### Selecting among crystals that contain cadmium by band gap

Calculations with r2SCAN0 in VASP are used to find, among 14 crystals that contain cadmium, one whose band gap is 2.30 eV within 0.10 eV. Candidates are taken one at a time. The geometries were taken from an earlier relaxation with PBEsol. The search is guided by the mean atomic mass, known for all candidates and given below.

```
candidate     structure  mean atomic mass (u)
CdS           rock salt                 72.23
Zn3CdSe4          P-43m                 78.05
ZnCd2Hg2Se5        Imm2                108.62
Cr2CdSe4         spinel                 76.04
Zn2Cd2TeSe2S         P3                 84.15
ZnCd2Hg2S5         Imm2                 85.17
CdS              P6_3mc                 72.23
Cd2GeSnO6            R3                 51.22
MgCdO2            P-4m2                 42.18
CsCdBr3        P6_3/mmc                 97.01
Cd2TeS             P3m1                 96.12
CdPtF6              R-3                 52.68
ZnCd2Hg2Te5        Imm2                132.94
CdCN2              R-3m                 38.11
```

For crystals that contain cadmium, previous results indicate that the mean atomic mass and the band gap tend to move in opposite directions, a higher mean atomic mass mostly accompanying a smaller band gap. The next candidate is chosen with this in mind. Beginning with Zn3CdSe4, the result is 3.17 eV. This is too high, so the next candidate has a higher mean atomic mass: Cd2TeS, with 96.12 u. It gives 1.87 eV. Joining the last two results by a straight line gives a mean atomic mass of about 90.14 u for the target. ZnCd2Hg2S5, with 85.17 u, is the closest of those remaining and gives 2.37 eV. This crystal matches the target within the tolerance and is the one sought.